Calculations with RPBE, performed in GPAW 26.7.0, are used to find the biaxial strain in its plane at which GeS (single layer) has an ionisation energy of 5.066 eV, allowing a deviation of 0.004 eV. Structural relaxation was done separately, with PBE, before the properties were calculated. Calculations are available only at the settings -0.75, 0, +0.75 and +1.5 %.

At 0 %, the first calculation yields 5.045 eV. The first result falls short of the target. To learn which way the value changes, a second run is made at −0.75 %, and it yields 4.978 eV. The last step went in the wrong direction, so the next run is made on the other side, at +0.75 %. It gives 5.058 eV.

The last run came closer but fell short, so the setting is moved further, to +1.5 %. This gives 5.069 eV. Since this value is within the tolerance of the target value, no further runs are needed. Between the runs, an interpolated estimate gives about +1.295 % as the setting for exactly 5.066 eV.